### Setting the strain along [110] under uniaxial stress for a target mean nearest-neighbour distance in ZrNbPb2O6 (Fm-3m)

At which strain along [110] under uniaxial stress does the mean nearest-neighbour distance of ZrNbPb2O6 (Fm-3m) reach 2.1994 Å, to within 0.0007 Å? Calculations with PBE in the unnamed plane-wave code answer the question. The available runs cover 0, +0.5, +1 and +1.5 % and nothing in between.

At 0 %, the first calculation yields 2.2132 Å. An extreme setting was tried first, and the result was too high. The settings on the far side of it do not exist, so the search turns to +0.5 %. This run gives 2.2111 Å. Since the last step helped but fell short, the next run is at +1 %, further in the same direction. It returns 2.2069 Å. A linear estimate from the last two results points to about +1.89 %. We run the nearest available setting, +1.5 %, and get 2.1995 Å. This lies close enough to the target to end the search.